Selecting from crystals that contain vanadium a crystal with a required formation energy

The question in this section is which of 13 crystals that contain vanadium has a formation energy of −0.5487 eV/atom, to within 0.1000 eV/atom. The formation energy was calculated one candidate at a time with PBEsol in VASP 6.6.1. The mean nearest-neighbour distance of each candidate is already known from earlier calculations and is listed in the table below.

```
candidate     structure  mean nearest-neighbour distance (Å)
TaNbV2O8          P-4m2                                1.972
V4Co4SiGe3        P-43m                                2.340
Ti2VC2N           P-3m1                                2.094
V2FeCoNi6Pd6      I-42m                                2.557
TaNb2VSe10           Pm                                2.396
ZrHfTiVO8            Pm                                1.865
V2SeS              Pmmn                                2.348
Ti4V4CN7           Amm2                                2.047
ZrTiV4Si12           P2                                2.493
TaVWC2              R3m                                2.106
NbV2MoS6             R3                                2.344
NbV              P4/mmm                                2.679
ZrHfVSe6           P3m1                                2.675
```

Earlier results for crystals that contain vanadium show that those with a larger mean nearest-neighbour distance mostly have a higher formation energy, and this was used to guide the choice of candidates.

For the first candidate, NbV, the formation energy is 0.0516 eV/atom. The value is above the target, so the next candidate has a smaller mean nearest-neighbour distance. This is ZrTiV4Si12 (2.493 Å), which gives −0.5807 eV/atom. This lies close enough to the target of −0.5487 eV/atom, so the search ended with this crystal after two runs.